The aim was to find which of 10 crystals of space group Pmmm that contain silicon has a density of states near the Fermi level of 0.485 states/eV per atom to within 0.010 states/eV per atom. Candidates were calculated one after another with CP2K at the PBE level. The structures used here were obtained from a preceding relaxation with PBEsol. The following table gives the known mean atomic mass for each candidate.

```
candidate,mean atomic mass (u)
ZrVSi2,50
ZrNbNi2Si4,52
Ti3NbSi4,44
ZrHfSi2,81
HfNb3Si4,71
Ti3VSi4,38
HfTi3Si4,54
Zr2HfTaSi4,82
ZrTi2TaSi4,60
Ti3TaSi4,55
```

For crystals of space group Pmmm that contain silicon, earlier results indicate that the density of states near the Fermi level is mostly lower when the mean atomic mass is higher. This relation was applied in selecting the candidates.

For HfTi3Si4, the first candidate, the density of states near the Fermi level was calculated as 0.524 states/eV per atom. A crystal with a higher mean atomic mass was required, since the result was too high. For ZrTi2TaSi4, with 60 u, the calculation yielded 0.528 states/eV per atom. With ZrTi2TaSi4, the result departed from the target despite the rule of thumb, so the mean atomic mass is evidently not decisive on its own. The search was then continued. As the value was too high, ZrHfSi2 was taken next because of its higher mean atomic mass of 81 u. A value of 0.435 states/eV per atom was obtained. According to a linear estimate, the target corresponded to a mean atomic mass of about 70 u. The next candidate was HfNb3Si4 (71 u), which gave 0.478 states/eV per atom. The target is met by HfNb3Si4, with a value of 0.478 states/eV per atom, after four runs.